The question was at which biaxial strain in the (001) plane the maximum atomic spin moment of MnFe2 (Fmmm) reached 2.406 μB, within 0.006 μB. It was answered with r2SCAN calculations in VASP 6.6.1. Structural relaxation had been done beforehand with PBEsol. Runs were available for -4.5, -3, -1.5 and 0 %, and only for these.

The first run, at 0 %, gave 2.432 μB. Next came -1.5 %, which gave 2.407 μB. It was chosen because the first run, made at an extreme setting, had given a value that was too high, leaving settings on one side only. The search ended here, since the result was within the tolerance.